The aim is to find the pressure at which HfTiPb2O6 (I4mm) has a volume per atom of 13.003 Å³, to within 0.030 Å³. I use rev-vdW-DF2 in CP2K. Available settings: 0, 2.5, 5 and 7.5 GPa. Calculations at other settings are not possible.

Starting at 0 GPa, I get 13.448 Å³. The value so far is too high. Since pressure lowers the volume per atom, I moved to 5 GPa, which gives 12.988 Å³. This meets the target within the tolerance, which ends the search after two runs. I estimate by interpolation that exactly 13.003 Å³ corresponds to about 4.84 GPa.